Finding a wanted Debye temperature among crystals that contain caesium

The search covers 13 crystals that contain caesium, with the goal of a Debye temperature of 135.14 K to within 4.00 K. Candidates are calculated one by one with PBEsol as implemented in GPAW 26.7.0. The table below lists the volume per atom of each candidate, taken from earlier calculations.

\begin{tabular}{lr}
\hline
candidate & volume per atom (Å³) \\
\hline
CsSn2AsBr2 (P-6m2) & 32.3 \\
CsGeCl3 (cubic perovskite) & 28.1 \\
CsBr (CsCl type) & 38.3 \\
Cs2CuBiF6 (P4/mmm) & 19.9 \\
CsGaF4 (I-4m2) & 19.9 \\
CsTiTlCl6 (P3m1) & 27.6 \\
Cs2InAgCl6 (Fm-3m) & 27.9 \\
CsRbSnCl6 (F-43m) & 29.5 \\
CsPbI3 (cubic perovskite) & 48.5 \\
CsGeI2F (P4/mmm) & 32.3 \\
CsBiO3 (cubic perovskite) & 16.2 \\
CsSrBrCl2 (P4mm) & 37.7 \\
CsHgSb (P6\_3/mmc) & 39.3 \\
\hline
\end{tabular}

Earlier results for crystals that contain caesium indicate that the volume per atom and the Debye temperature mostly move in opposite directions. Candidates with a larger volume per atom are therefore expected to have a lower Debye temperature.

1. The first candidate is CsBr, whose Debye temperature comes out as 140.60 K.
2. The result lies above the target, so the search turns to CsHgSb, whose volume per atom of 39.3 Å³ is larger. Its calculated value is 137.77 K.

This is close enough to the target of 135.14 K, and the search among the crystals ends here.